For AlCuPt2 (P4/mmm), the question is what strain along [110] under uniaxial stress gives a Fermi velocity of 6.384 ×10⁵ m/s, within 0.030 ×10⁵ m/s. Runs at different settings were calculated in FLEUR with PBE. The crystal structures used here had been relaxed beforehand with a different method, LDA. Only a fixed set of settings is available for the runs, namely -1.5, 0, +1.5 and +3 %.

The search starts at 0 %, where the result is 6.044 ×10⁵ m/s. Because the result is too low and the direction is not yet known, a second run is made at +3 %. This gives 6.391 ×10⁵ m/s. With this value inside the tolerance, the search is finished.